**Adjusting the pressure to set the mean nearest-neighbour distance of ReMoS4 (P-3m1)**

We determine, through calculations with PBE+D3(BJ) in GPAW, the pressure at which the mean nearest-neighbour distance of ReMoS4 (P-3m1) equals 2.379 Å within 0.001 Å. Runs were possible at 0, 2, 4 and 6 GPa and at no other settings, which limits the question to these points.

We begin at 0 GPa, which yields 2.395 Å.

The value so far was too high. Because pressure usually brings the atoms closer together, the next run used 2 GPa, which gave 2.389 Å.

Following a linear estimate of about 5.3 GPa from the last two runs, we take the closest available setting, 6 GPa, which gives 2.380 Å.

The value is therefore acceptable, and the search concludes after three runs in total.

The following table summarizes each of the runs described above, listed in the order they were made.

| pressure (GPa) | mean nearest-neighbour distance (Å) |
|---|---|
| 0 | 2.395 |
| 2 | 2.389 |
| 6 | 2.380 |